## Finding a set formation energy among crystals that contain bismuth

Aim: find which of 10 crystals that contain bismuth has a formation energy of −0.74 eV/atom, within 0.09 eV/atom. The formation energy is calculated with MACE-MPA-0 in MACE 0.3.16, one candidate at a time. Known values of volume per atom from earlier calculations are given in the table for each candidate.

```
candidate,structure,volume per atom (Å³)
Bi4TeSO4,P4/nmm,19.276
CaAg4Bi2,R-3m,23.783
Sr2BiSb2P,Imma,33.200
Y2Ni2BiSb,R3m,22.269
Bi2Se2O,P4/nmm,24.612
Ba2ScBiO6,R-3,15.293
In2BiP,P3m1,32.585
BiSbTe3,C2/m,35.732
InGe4BiSb2Te10,Pm,32.587
KSrNbBiO6,F-43m,15.176
```

Guide for the search: in earlier results for crystals that contain bismuth, the formation energy is mostly higher where the volume per atom is larger.

The search starts with In2BiP. Result: −0.04 eV/atom. Above the target. Next candidate: CaAg4Bi2, with a smaller volume per atom of 23.783 Å³. Result: −0.18 eV/atom. This is too high. The next choice is Bi4TeSO4, whose volume per atom is smaller, at 19.276 Å³. It gives −1.06 eV/atom. A straight line through the last two results puts the target at a volume per atom of about 20.915 Å³. Closest among those left is Y2Ni2BiSb (22.269 Å³), which gives −0.79 eV/atom. The result is within the tolerance. This crystal is the answer. The search took four runs.